### Fermi velocity of Ir (hcp) as a function of biaxial strain in the (11-20) plane

The aim is the biaxial strain in the (11-20) plane giving Ir (hcp) a Fermi velocity of 5.258 ×10⁵ m/s, within 0.010 ×10⁵ m/s, found by r2SCAN calculations in VASP 6.6.1. Values exist only at 0, +1.2, +2.4 and +3.6 %, with no intermediate settings.

The search starts at 0 %, with 5.389 ×10⁵ m/s. Since the result at the extreme setting was already too high, the search continues on the one remaining side with +1.2 %, which gives 5.353 ×10⁵ m/s. A straight line through the last two runs reaches the target at about +4.4 %, and the nearest available setting, +3.6 %, gives 5.107 ×10⁵ m/s. By a straight line through the two latest runs, the target lies at about +2.1 %, so +2.4 % is next, giving 5.252 ×10⁵ m/s. This meets the target within the tolerance and concludes the search.